Calculations with PET-OMAD-S in UPET 0.3.1 are carried out on 9 lithium vacancies, one at a time, to find one with a defect formation energy of 2.2 eV, within 0.1 eV. The outward shift of the neighbours of each candidate is known from earlier calculations and is listed below.

| candidate | crystal structure | defect | mean outward shift of neighbours (Å) |
|---|---|---|---|
| Li3GaIn | R3m | Li vacancy (next to 3 Ga, 4 In and 7 Li), cell of 34 atoms | -0.1 |
| Li2MgSi | P-43m | Li vacancy (site 2 of 3), cell of 31 atoms | -0.4 |
| NaLiSc2Te4 | P4/mmm | Li vacancy, cell of 31 atoms | 0.0 |
| LiPdPt6 | P4/mmm | Li vacancy, cell of 31 atoms | 0.0 |
| Li4Cd2SnPb | R-3m | Li vacancy (14-fold site), cell of 31 atoms | 0.0 |
| Li2GaRh | F-43m | Li vacancy (next to 4 Ga and 4 Li), cell of 31 atoms | -0.1 |
| LiAsSe2 | C2/m | Li vacancy, cell of 31 atoms | 0.0 |
| LiB2C4 | Cmmm | Li vacancy, cell of 27 atoms | 0.0 |
| Li2LaAl | Heusler | Li vacancy, cell of 31 atoms | -0.2 |

Earlier results for lithium vacancies show that those with a larger outward shift of the neighbours mostly have a higher defect formation energy. This relation is used to guide the choice of candidates.

The first calculation is carried out for the Li vacancy in Li2GaRh and yields a defect formation energy of 1.1 eV. This is too low, so a crystal with a larger outward shift of the neighbours is chosen next: the Li vacancy in NaLiSc2Te4, with an outward shift of the neighbours of 0.0 Å. It gives 2.2 eV. With this result the search is complete after two runs. The crystal matches 2.2 eV within the tolerance.